Setting the density of states near the Fermi level of Al2Co (antifluorite) by way of the share of Co replaced by Ni

The target for Al2Co (antifluorite) is a density of states near the Fermi level of 0.420 states/eV per atom, within 0.005 states/eV per atom. The setting to find is the share of Co replaced by Ni, and HSE06 calculations in the unnamed code are used for it. Keep in mind that runs are restricted to 0, 25, 50, 75 and 100 %.

At 75 %, the result is 0.399 states/eV per atom. The value is below the target. To see which way the setting acts, we try 50 % and get 0.423 states/eV per atom. That matches 0.420 states/eV per atom within the tolerance, so no more runs are needed.